## Which biaxial strain in its plane brings Pb2SeS (single layer) to the wanted band gap?

This report tracks a search: we vary the biaxial strain in its plane for Pb2SeS (single layer) until its band gap reaches 1.29 eV within 0.01 eV, calculating with LDA in CP2K 2026.2. We restrict the search to -1.6, -0.8, 0, +0.8 and +1.6 %, since the setup allows runs at these settings only.

The first run, at 0 %, gives 1.19 eV.

We are below the target, but one result cannot show the direction. A second run at -1.6 % gives 1.10 eV.

The last two runs define a straight line that meets the target at roughly +1.78 %. We take +1.6 %, the nearest available setting, and obtain 1.29 eV.

The run at +1.6 % gives 1.29 eV and meets the target of 1.29 eV. The search takes three runs.